### Search among crystals that contain arsenic for a given Debye temperature

Sought: a crystal, out of 13 crystals that contain arsenic, whose Debye temperature is within 7.00 K of 310.69 K. Method: r2SCAN. Program: VASP. One candidate per run.

For all candidates the mean atomic mass is available in advance, as listed below.

| candidate | structure | mean atomic mass (u) |
|---|---|---|
| In6SbAsP4 | C222 | 84 |
| Al3CuAs2Te2 | P-4m2 | 69 |
| InAs | rock salt | 95 |
| Sr3As2 | Fdd2 | 83 |
| Si3As4 | P-43m | 55 |
| GaInAs2 | R3m | 84 |
| Al6Sb5As | P-62m | 70 |
| Al3GaSb3As | Pm | 74 |
| BeSnAs2 | I-42d | 69 |
| InBAsP | R3m | 58 |
| CoAs | Pnma | 67 |
| TaAs | I4_1md | 128 |
| AlAs | Pa-3 | 51 |

In earlier results for crystals that contain arsenic, mean atomic mass and Debye temperature mostly move in opposite directions, with a higher mean atomic mass corresponding to a lower Debye temperature. Candidates are chosen accordingly. The search begins with InAs, for which the calculated Debye temperature is 255.20 K. This is too low, so a crystal with a lower mean atomic mass is next: Sr3As2, with a mean atomic mass of 83 u. It gives 191.95 K. For Sr3As2 the value departs from the target despite its mean atomic mass. Factors other than mean atomic mass play a role, and the search goes on. Since the result falls short of the target, the search turns to AlAs, whose mean atomic mass is lower, at 51 u. Its result is 420.87 K. Linear estimate from the last two points: target at a mean atomic mass of about 66 u. Closest remaining candidate: CoAs, at 67 u. Result: 460.15 K. With CoAs, the result moved away from the target instead of toward it. The mean atomic mass alone does not decide, and the search is continued. Since the result exceeds the target, the search turns to Al3GaSb3As, whose mean atomic mass is higher, at 74 u. Its result is 306.08 K. This crystal satisfies the tolerance for the target value 310.69 K, which ends the search after five runs.